**Finding the biaxial strain in the (0001) plane that gives InHg (R-3m) a chosen Fermi velocity**

To find where the Fermi velocity of InHg (R-3m) equals 12.01 ×10⁵ m/s within 0.01 ×10⁵ m/s, we vary the biaxial strain in the (0001) plane and calculate each setting with PBE in VASP. We compute this quantity only at -2.25, -1.5, -0.75 and 0 %.

We start at 0 % and obtain 11.89 ×10⁵ m/s.

The search starts at one end of the range, where the value turns out too low. The remaining settings all lie on one side, and the run with -1.5 % returns 12.08 ×10⁵ m/s.

The straight line through the two most recent points crosses the target at roughly -0.95 %. Running at -0.75 %, as close as the settings allow, gives 12.01 ×10⁵ m/s.

This run satisfies the tolerance and completes the search.

For reference, the table below gives each run in chronological order.

```
strain (%)  mean Fermi velocity (×10⁵ m/s)
0                                    11.89
-1.5                                 12.08
-0.75                                12.01
```